### Finding a crystal with a target electron affinity among films with (11-20) faces

The task is to find which of 14 films with (11-20) faces has an electron affinity of 3.769 eV, within 0.100 eV. The electron affinity is calculated for one candidate at a time with PBEsol in SIESTA. Earlier calculations have already provided the mean nearest-neighbour distance of these candidates. They are listed here.

\begin{tabular}{lrrr}
\hline
candidate & crystal structure & film & mean nearest-neighbour distance (Å) \\
\hline
CdHgS2(11-20) & P3m1 & 8.3 Å & 2.4879 \\
InSb(11-20) & wurtzite & 4.7 Å & 2.7979 \\
Li4BrCl3(11-20) & R-3m & 7.4 Å & 2.4228 \\
InAlSb2(11-20) & P3m1 & 8.9 Å & 2.7098 \\
LiAlO2(11-20) & R-3m & 5.6 Å & 1.8670 \\
Cs2TiPCl(11-20) & P-6m2 & 4.3 Å & 2.9272 \\
BaSrI2F2(11-20) & R-3m & 6.4 Å & 2.8316 \\
CdHgTeS(11-20) & P3m1 & 6.6 Å & 2.5765 \\
ZnCdO2(11-20) & R3m & 10.1 Å & 1.9844 \\
PtTeSe(11-20) & P3m1 & 3.9 Å & 2.5393 \\
RbBa2PCl2(11-20) & P-6m2 & 8.9 Å & 3.0536 \\
MgCdS2(11-20) & P3m1 & 6.2 Å & 2.4370 \\
InN(11-20) & wurtzite & 7.2 Å & 2.1188 \\
InCuTeS(11-20) & R3m & 8.4 Å & 2.4164 \\
\hline
\end{tabular}

Earlier results for films with (11-20) faces show that those with a larger mean nearest-neighbour distance mostly have a smaller electron affinity. This guides which candidate to try next.

Our first calculation, for RbBa2PCl2(11-20), gives an electron affinity of 0.950 eV.

The result is below the target. We move to a crystal with a smaller mean nearest-neighbour distance, InCuTeS(11-20) at 2.4164 Å, and obtain 4.596 eV.

A straight line through the last two results puts the target at a mean nearest-neighbour distance of about 2.5609 Å. Of the candidates left, CdHgTeS(11-20) comes nearest (2.5765 Å), and it gives 4.046 eV.

Drawing a straight line through the last two results, we expect the target near a mean nearest-neighbour distance of 2.6571 Å. The closest remaining candidate is InAlSb2(11-20) at 2.7098 Å, which gives 3.761 eV.

That settles it after four runs: this crystal is the one we were looking for.